Using MACE with MACE-MPA-0, we locate the strain along [100] under uniaxial stress at which VNiPt (Imm2) reaches a mean nearest-neighbour distance of 2.6071 Å to within 0.0005 Å. The available settings are limited to -2, -1, 0, +1 and +2 %.

The first run, at 0 %, gives 2.6117 Å. The result lies above the target, so we probe +2 % to see which way the value moves. This run gives 2.6072 Å. The search therefore ends after two runs, since the result falls within the tolerance.